This search concerned the pressure needed for AuHg2Bi (F-43m) to reach a Fermi velocity of 8.65 ×10⁵ m/s, within 0.03 ×10⁵ m/s. The Fermi velocity was calculated with r2SCAN, using VASP. Only the settings 0, 1.5, 3 and 6 GPa were available for the runs.

A first run was made at 0 GPa and gave 8.14 ×10⁵ m/s. Since the first run was at the limit of the range and gave too low a value, every remaining candidate lay on one side of it. The following run used 1.5 GPa and returned 8.30 ×10⁵ m/s. A linear estimate from the last two runs put the target at about 4.8 GPa, so the next run was made at the nearest available setting, 6 GPa. It gave 8.64 ×10⁵ m/s. This met the target within the tolerance, which concluded the search.